Search over pressure for the wanted mean nearest-neighbour distance of TaMo7 (C2/m)

We want the pressure at which the mean nearest-neighbour distance of TaMo7 (C2/m) comes to 2.6703 Å, give or take 0.0050 Å, and we are finding it with PET-OMAD-S in UPET. Runs are only possible at 0, 4, 8 and 16 GPa.

At 16 GPa, the starting point, the result is 2.6610 Å.
So far the result is too low. Since pressure usually brings the atoms closer together, we moved to 8 GPa next, and that gave 2.6845 Å.
This search finds no suitable setting. The results for 8 GPa and 16 GPa, which are neighbours, enclose 2.6703 Å without either falling inside the tolerance. 16 GPa gets closest, with 2.6610 Å, and a linear interpolation suggests about 12.8 GPa would be needed.